This search looked for a crystal among 10 crystals of space group P4/nmm whose density came to 9.849 g/cm³ within 0.200 g/cm³, calculating each candidate in turn with PET-MAD-S 1.6 in UPET.

The candidates and their known values of mean atomic mass were as follows.

| candidate | mean atomic mass (u) |
|---|---|
| NbCrN | 53 |
| HfSiS | 80 |
| LiBe2Ge2 | 34 |
| SrGeN2 | 47 |
| Nb2CN | 53 |
| HfSiSe | 95 |
| LaIr2Si2 | 116 |
| HfSiO | 74 |
| NiAg2Sn | 98 |
| TiCd | 80 |

In earlier results for crystals of space group P4/nmm, those with a higher mean atomic mass had mostly shown a higher density. The candidates were selected on this basis.

1. The first candidate, SrGeN2, gave a density of 5.625 g/cm³.
2. This was too low, so a crystal with a higher mean atomic mass came next: NiAg2Sn, with 98 u. It gave 9.811 g/cm³.

With this result, the crystal that had been sought was found after two runs.